Target: a minimum direct gap of 4.76 eV for LiAlO2 (P4_12_12), give or take 0.01 eV. The setting to find is the biaxial strain in the (001) plane. Calculations are done with PBE in GPAW 26.7.0. Structure relaxation was done separately, with PBEsol. The available settings are -0.5, 0, +0.5 and +1 %. There are no runs at any other setting.

First run, at 0 %: 4.79 eV.

That is too high, and one run does not tell us which way to go. So a second run at -0.5 %: it gives 4.82 eV.

A straight line through the last two runs reaches the target at about +0.50 %. The nearest available setting is +0.5 %, which gives 4.76 eV.

That is close enough to 4.76 eV, within the tolerance, so the search ends after three runs.